We search 14 crystals of space group I4/m for a formation energy of -0.7184 eV/atom, within 0.1000 eV/atom, calculating one candidate at a time with MACE-MPA-0 in MACE 0.3.16.

For each candidate, the mean nearest-neighbour distance is already known from previous calculations:

```
candidate  mean nearest-neighbour distance (Å)
Mg4ZnSe5                                  2.73
Lu2YAlO6                                  2.00
Ti4O5                                     2.05
La6In8ICl                                 3.04
Ca2LaTaO6                                 2.14
Ba4MgO5                                   2.46
Ti5Te4                                    2.81
Sc2AlRuO6                                 1.94
La2ScAlO6                                 2.05
La2SnPbO6                                 2.18
Sr2PtSeO6                                 2.15
AlRuBi2O6                                 2.04
RuGePb2O6                                 2.09
Sr2YSbO6                                  2.16
```

Previous work on crystals of space group I4/m shows that their mean nearest-neighbour distances and formation energies mostly increase together, which guides the selection.

Starting with Ba4MgO5, we obtain a formation energy of -2.4666 eV/atom. Too low. The next candidate should have a larger mean nearest-neighbour distance, so we take La6In8ICl (3.04 Å). Its result is -0.8066 eV/atom. With a value this close to the target of -0.7184 eV/atom, this crystal is the answer, found after two runs.